Which pressure gives Pb4SeS3 (R-3m) a minimum direct gap of 0.253 eV within 0.010 eV? Runs with PW91 in SIESTA answer this. Runs are possible only at 0, 1.5, 3 and 6 GPa.

The first run, at 0 GPa, gives 0.551 eV. 1.5 GPa is tried next, as the first run, made at the outermost setting, came out too high and left settings on one side only. Result: 0.475 eV.

A straight line through the last two runs reaches the target at about 5.9 GPa. The nearest available setting, 6 GPa, gives 0.258 eV. The search is complete after three runs, as this result lies within tolerance.